Which of 10 crystals of 5 elements has a mean nearest-neighbour distance of 2.5544 Å, within 0.0100 Å? The mean nearest-neighbour distance is calculated with PBE in ABINIT, one candidate at a time.

The candidates and their mean atomic masses, known in advance:

| candidate | structure | mean atomic mass (u) |
|---|---|---|
| RbKAl2Ge2O8 | P3 | 32.27 |
| MgZnSiGeO6 | R3 | 28.64 |
| BaSrZrTiO6 | Pmm2 | 46.00 |
| SrCaZrTiO6 | F-43m | 36.28 |
| ZrTiSiSnO8 | I-4m2 | 34.49 |
| LiGaInCuO4 | P3m1 | 39.88 |
| Ti2PdPtSiGe | P-4m2 | 82.99 |
| YScAlGaN4 | P2/m | 35.82 |
| SrMgHfTiO6 | Pmmm | 43.43 |
| NaLiMg2Pd2H6 | P-3m1 | 24.79 |

In earlier results for crystals of 5 elements, those whose mean atomic mass is higher mostly have a larger mean nearest-neighbour distance. The selection follows this rule, restricted to crystals of 5 elements. The first candidate is LiGaInCuO4, with a mean nearest-neighbour distance of 1.8907 Å. This is too low, so a crystal with a higher mean atomic mass is next: BaSrZrTiO6, with 46.00 u. It gives 2.1230 Å. Below target, so a higher mean atomic mass is needed. Ti2PdPtSiGe, at 82.99 u, gives 2.5586 Å. With this result the crystal meets the target of 2.5544 Å, after three runs in all.